The aim was to identify, among 17 crystals of space group Cm, a crystal whose band gap is 2.896 eV to within 0.100 eV, with each candidate calculated in turn by PBE in GPAW. Prior to these calculations, all structures were relaxed with r2SCAN. The mean atomic mass of each candidate, which was already known, is listed in the following table.

| candidate | mean atomic mass (u) |
|---|---|
| Mg3ZnS4 | 33 |
| TiTaNbAl9 | 47 |
| AlGa3P2N2 | 41 |
| W2MoC3 | 83 |
| Hg5SeS4 | 121 |
| Lu2SiGeO7 | 51 |
| In5Ag4Au3 | 133 |
| Al2InBi2As | 110 |
| Hg5Te3Se2 | 154 |
| GaAlP2 | 40 |
| MgCd2Te2Se | 97 |
| ZnCd5Se5S | 88 |
| Cd5SeS4 | 77 |
| Al2InSb2As | 81 |
| Mg2SeS | 40 |
| SnPb2Te2Se | 145 |
| Mg3ZnSe3S | 51 |

In earlier results for crystals of space group Cm, crystals with a higher mean atomic mass mostly had a smaller band gap, which guides the selection here.

The search starts with SnPb2Te2Se, which yields a band gap of 0.419 eV.

With the result below the target, we turned to Cd5SeS4, whose mean atomic mass of 77 u is lower, and found 0.900 eV.

Since the result falls short of the target, we moved to a lower mean atomic mass and calculated Mg3ZnS4 (33 u), obtaining 2.859 eV.

The target of 2.896 eV is met by Mg3ZnS4, with 2.859 eV, after three runs.